### Crystals that contain copper: selection by volume per atom

Among 9 crystals that contain copper, one is sought whose volume per atom lies within 0.3 Å³ of 11.8 Å³. The volume per atom is obtained candidate by candidate from SevenNet-l3i5+D3(BJ) calculations in SevenNet.

The following table gives the known mean atomic mass of every candidate.

\begin{tabular}{lrr}
\hline
candidate & structure & mean atomic mass (u) \\
\hline
CeCuGeH & P-3m1 & 69 \\
LaCuSeO & P4/nmm & 74 \\
AlCuO2 & P6\_3/mmc & 31 \\
NbCuO3 & R-3c & 41 \\
CuH12C4N20Cl2 & P4nc & 12 \\
AlInCu2O4 & C2/m & 42 \\
AlCuF4 & Cmmm & 28 \\
AlInCu2Se4 & I-4 & 73 \\
Cu2GeSnO6 & R3 & 41 \\
\hline
\end{tabular}

Earlier results for crystals that contain copper show that those with a higher mean atomic mass mostly have a larger volume per atom. This guides the choice of candidate. Starting with NbCuO3, one obtains 11.2 Å³. The value lies below the target, so AlInCu2O4, whose mean atomic mass of 42 u is higher, is calculated next, giving 11.9 Å³. This crystal meets the target within the tolerance and is the one sought, found after two runs.